The question was which pressure brings the volume per atom of In2TeSe (P4/mmm) to 23.4 Å³, give or take 0.1 Å³. I answered it with r2SCAN runs in GPAW 26.7.0. The calculations can only be done at 0, 1.5, 3 and 6 GPa, so those are the values to pick from.

At 0 GPa, the result was 25.9 Å³.

We are too high at this point. It is known that pressure lowers the volume per atom. That points to 1.5 GPa, which gives 25.2 Å³.

Drawing a straight line through the last two points gives about 5.4 GPa. The closest I could run was 6 GPa, which gave 23.4 Å³.

This lies within the tolerance of the target. The search took three runs.